At what biaxial strain in the (0001) plane does the maximum atomic spin moment of ScFe2 (P6_3/mmc) reach 1.61 μB, within 0.01 μB? Calculations with PBEsol in GPAW 26.7.0 answer this. Only -1, 0, +1 and +2 % can be used as settings.

Starting at +1 % gives a value of 1.57 μB.

This is too low. One run does not show which way to go, so a second run is made at 0 %. It gives 1.52 μB.

A linear estimate from the last two runs puts the target near +1.8 %. The run is made at +2 %, the closest available setting. The result is 1.61 μB.

That is within the allowed distance from 1.61 μB. The search is complete.

Each run from the text above appears in the following table. Rows follow the order of the runs.

```json
[
  {"strain (%)": 1, "max. spin moment of an atom (μB)": 1.57},
  {"strain (%)": 0, "max. spin moment of an atom (μB)": 1.52},
  {"strain (%)": 2, "max. spin moment of an atom (μB)": 1.61}
]
```